### Search among crystals of space group P4/nmm for a wanted elastic constant C11

This search went through 10 crystals of space group P4/nmm to find one with an elastic constant C11 of 149 GPa, within 6 GPa, with the elastic constant C11 obtained for each candidate in turn from EAM calculations in LAMMPS 22 Jul 2025. We started from the mean nearest-neighbour distance of the candidates, which earlier calculations had already provided, as given below.

```
candidate  mean nearest-neighbour distance (Å)
TiTaCu                                  2.7084
CoAg                                    2.5871
Cu2Ag3                                  2.7093
CoNiPt                                  2.4976
Ti2CoCu                                 2.5812
NiPd                                    2.5518
Ti2NiCu                                 2.5825
TiCuW                                   2.6681
CoNiPd4                                 2.6295
CoCu                                    2.5071
```

Previous results for crystals of space group P4/nmm pointed to a lower elastic constant C11 in those with a larger mean nearest-neighbour distance, and this served as the guide for the search.

TiCuW was taken first, and its elastic constant C11 came out at 225 GPa.

That was too high, so a crystal with a larger mean nearest-neighbour distance came next: Cu2Ag3, whose mean nearest-neighbour distance was 2.7093 Å. It gave 147 GPa.

That result matched 149 GPa within the tolerance, so the search stopped after two runs.